At which biaxial strain in the (10-10) plane does the mean nearest-neighbour distance of ZnCdO2 (P3m1) reach 2.0163 Å, to within 0.0010 Å? Calculations with PBEsol in VASP can answer that. Not every setting is open to calculation. Runs can be carried out at -0.75, 0, +0.75 and +1.5 % only.

A first calculation is made at 0 %. It returns 2.0181 Å. It is well established that stretching a crystal usually moves its atoms apart. Given that the current value is too high, -0.75 % is the natural next choice, and it yields 2.0133 Å. The two neighbouring settings -0.75 % and 0 % straddle the target of 2.0163 Å, but neither result is close enough to count. The smaller miss belongs to 0 %, with 2.0181 Å. Joining the two results with a straight line puts the target at about -0.28 %.